I sought the strain along [010] under uniaxial stress at which the density of MoGeO5 (Pmn2_1) reaches 4.84 g/cm³ within 0.01 g/cm³, using PBEsol calculations in VASP 6.6.1. Calculations can be carried out only at the following settings: -1.5, 0, +1.5 and +3 %.

My first run used +1.5 % and gave a value of 4.77 g/cm³. The value obtained so far was too low. Since stretching a crystal usually lowers its density, I chose -1.5 % as the next setting, which gave 4.87 g/cm³.

From a linear estimate through the last two points, the target should lie at roughly -0.6 %. I chose 0 % as the nearest available setting, which gave 4.82 g/cm³. No available setting reached the target. The neighbouring settings -1.5 % and 0 % gave results on either side of 4.84 g/cm³, but neither fell within the tolerance. The closer of the two was 0 %, with 4.82 g/cm³, and a linear interpolation between them places the target at about -0.6 %.